For KNbO3 (R3m), where does the strain normal to the plane hit 1.59 %, to within 0.10 %, as we vary the biaxial strain in the (11-20) plane? We find out with AM05 in VASP. Keep in mind, though, that runs are possible at -2, -1, +1 and +2 % and nowhere in between.

Our opening run at -1 % yields 0.74 %. What we have so far is too low. Physics helps here: a crystal that is stretched in a plane usually gets thinner across it. Following that, the next setting is -2 %, and it gives 1.54 %. So we have hit the target of 1.59 % within the tolerance, and it took two runs in total.